Using the unnamed code with PBE, we calculate the band gap of one candidate at a time until one of the 11 crystals that contain indium comes within 0.10 eV of 0.82 eV.

Earlier calculations provide the mean nearest-neighbour distance for all candidates, listed here.

\begin{tabular}{lrr}
\hline
candidate & structure & mean nearest-neighbour distance (Å) \\
\hline
Sc3InN4 & Pmm2 & 2.15 \\
La12Mg2InPb & P1 & 3.42 \\
La2Al2InSb & Imm2 & 2.89 \\
In2CO & P3m1 & 2.21 \\
ScInO3 & P-3m1 & 2.14 \\
AlGa4In3N8 & Pm & 1.99 \\
ScInSiGeO7 & P1 & 1.77 \\
In3CuAu2PdSn & Pmm2 & 2.80 \\
GaInSiGeO7 & P1 & 1.77 \\
ScAlIn2N4 & Pmmm & 2.22 \\
Hf6In5 & P6\_3/mmc & 3.01 \\
\hline
\end{tabular}

Among crystals that contain indium, a larger mean nearest-neighbour distance has mostly gone with a smaller band gap in earlier results. This tells us where to look first. We begin with La2Al2InSb, which gives 0.00 eV. The result is below the target, so the next candidate should have a smaller mean nearest-neighbour distance. We take ScAlIn2N4, whose mean nearest-neighbour distance is 2.22 Å, and get 0.82 eV. That is within the tolerance, so this crystal is the one we wanted.